Screening of crystals of space group Cmmm by maximum zone-centre phonon frequency without LO shift

The search covers 12 crystals of space group Cmmm and seeks a maximum zone-centre phonon frequency without LO shift of 445 cm⁻¹, within 20 cm⁻¹. The maximum zone-centre phonon frequency without LO shift of each candidate is calculated separately with PET-OMat-S in UPET. For all candidates, the mean atomic mass is already available, as listed below.

| candidate | mean atomic mass (u) |
|---|---|
| MoSnS4 | 57.15 |
| Fe3Co2Ni | 57.35 |
| VW2MoSi8 | 61.60 |
| PtRuS4 | 70.73 |
| HfVSe4 | 90.89 |
| YZr2InN4 | 55.28 |
| CrPt5 | 171.23 |
| MnSnO4 | 39.61 |
| NbWSi4 | 64.85 |
| TaMo | 138.45 |
| MnPbO4 | 54.36 |
| Al6CoPt5 | 99.69 |

Within crystals of space group Cmmm, earlier results link a higher mean atomic mass to a smaller value of maximum zone-centre phonon frequency without LO shift in most cases. The candidates are chosen accordingly.

Starting with NbWSi4, the maximum zone-centre phonon frequency without LO shift is found to be 384 cm⁻¹.

To raise the value, the next candidate is MnPbO4, with a lower mean atomic mass of 54.36 u. Its result is 632 cm⁻¹.

From a linear estimate, the target corresponds to a mean atomic mass of about 62.27 u. The search continues with VW2MoSi8, whose mean atomic mass of 61.60 u is nearest, and obtains 437 cm⁻¹.

This crystal fulfils the condition, which concludes the search.